## Finding the thickness of a film with (110) faces that gives LiZn (CsCl type) its target density of states near the Fermi level

At which thickness of a film with (110) faces does the density of states near the Fermi level of LiZn (CsCl type) hit 0.48 states/eV per atom, within 0.01 states/eV per atom? We find out by running PBE calculations in VASP. All structures used here come from an earlier relaxation with PBEsol. For this study, runs are limited to 4.3, 8.6, 12.9 and 17.2 Å, with nothing in between.

First up is 17.2 Å, giving 0.34 states/eV per atom. Run one was already at the end of the range, and the value was too low. That leaves one direction to go, so the next run used 8.6 Å. Result: 0.48 states/eV per atom. Close enough to the target of 0.48 states/eV per atom, so we are done after two runs.